The question was at which strain along [001] under uniaxial stress the volume per atom of Sn2Bi2O7 (Fd-3m) would reach 13.903 Å³, within 0.010 Å³. Calculations with MACE-MPA-0 in MACE 0.3.16 were used to answer it. Calculations could be performed at -2, -1, 0, +1 and +2 %, and at these settings alone.

At 0 %, the first calculation yielded 13.964 Å³. The current result was too high. As stretching a crystal usually gives it more volume, the setting was moved to −1 %, where the value came out at 13.905 Å³. It fell within the tolerance, so the search stopped at this point.